This memo records a search for the biaxial strain in the (001) plane at which In8As5P3 (Pm) has an in-plane stress of -1.779 GPa, within 0.200 GPa, using GFN1-xTB in tblite 0.8.0. Only the settings -2, -1, +1 and +2 % can be run.

At -1 %, the first result is -0.938 GPa. More stretching needs more tensile stress. With the value too high, this points to -2 % as the next setting. Result: -1.883 GPa. This satisfies the tolerance, so no further runs are needed. Total: two runs.